Aim: to find the pressure at which the density of FePt3 (P4/mmm) reaches 19.15 g/cm³, within 0.02 g/cm³. Method: MEAM calculations in LAMMPS 22 Jul 2025. The available settings are limited to 0, 1.5, 3, 4.5 and 6 GPa, and each run uses one of these.

Starting at 0 GPa, the calculation yields 18.74 g/cm³. At this stage the result is too low, and pressure raises the density. Setting 3 GPa is therefore run next. It gives 18.95 g/cm³. The last two runs, joined by a straight line, place the target at about 5.9 GPa. At 6 GPa, the nearest setting available, the result is 19.15 g/cm³. This meets the target of 19.15 g/cm³ within the tolerance, and the search stops here.

The following table lists the runs in full, in the order in which they were done.

```
pressure (GPa)	density (g/cm³)
0	18.74
3	18.95
6	19.15
```